On the biaxial strain in the (001) plane required for a given band gap of SiGeN2O (Cm)

For SiGeN2O (Cm), the biaxial strain in the (001) plane is sought at which the band gap comes to 3.641 eV, within 0.009 eV. Each run is a calculation with LDA in Quantum ESPRESSO. These calculations start from structures that had already been relaxed with PBEsol. The set of settings at which calculations were possible is limited to -1.5, -1, -0.5 and 0 %.

The first calculation, at -1.5 %, gives 3.691 eV.

A value that is too high at an extreme setting leaves only one direction open. Accordingly, -1 % was examined next, and it gave 3.637 eV.

The result at -1 %, 3.637 eV, satisfies the target, so -1 % is taken as the answer.